**Pb6SeS5 (C2/m): biaxial strain in the (001) plane required for a given volume per atom**

For Pb6SeS5 (C2/m), the volume per atom is to be brought to 28.01 Å³, within 0.07 Å³, by choice of biaxial strain in the (001) plane. Each run is a calculation with r2SCAN in VASP 6.6.1. Only the following settings are available for calculation: -1.5, 0, +1.5 and +3 %.

The search begins at 0 %, where the value is 27.13 Å³. The value so far is too low. Since stretching a crystal usually gives it more volume, the next run uses +1.5 %. It gives 27.59 Å³. A line through the last two points meets the target at about +2.9 %. The run at +3 %, the nearest setting, yields 28.05 Å³. The deviation from the target 28.01 Å³ is within the tolerance. The search ends here.